Which crystal should we pick? The candidates are 10 crystals of space group Imma. The goal is a maximum zone-centre phonon frequency without LO shift of 768 cm⁻¹, within 20 cm⁻¹. We compute the maximum zone-centre phonon frequency without LO shift of each candidate separately, with MACE-MPA-0+D3(BJ) in MACE.

Each candidate's mean nearest-neighbour distance is known from earlier calculations. The table lists them.

<table>
<tr><th>candidate</th><th>mean nearest-neighbour distance (Å)</th></tr>
<tr><td>ZnAlInO4</td><td>1.9839</td></tr>
<tr><td>ScZnAlO4</td><td>1.9670</td></tr>
<tr><td>MgGaInO4</td><td>2.0264</td></tr>
<tr><td>Si2PbN4</td><td>1.8941</td></tr>
<tr><td>LaZrNO2</td><td>2.1729</td></tr>
<tr><td>ZnSnO2</td><td>2.0703</td></tr>
<tr><td>Ca3SiSe</td><td>2.8061</td></tr>
<tr><td>MgScGaO4</td><td>2.0112</td></tr>
<tr><td>KNbWO6</td><td>2.0456</td></tr>
<tr><td>ZrSnS4</td><td>2.5687</td></tr>
</table>

Among crystals of space group Imma, a larger mean nearest-neighbour distance mostly goes with a lower maximum zone-centre phonon frequency without LO shift. This guides our choice.

First up: ZnSnO2. We get a maximum zone-centre phonon frequency without LO shift of 530 cm⁻¹.

With the result below the target, the search moved to Si2PbN4, whose mean nearest-neighbour distance is smaller at 1.8941 Å, and obtained 762 cm⁻¹.

This crystal meets the target, 768 cm⁻¹, and we stop after two runs.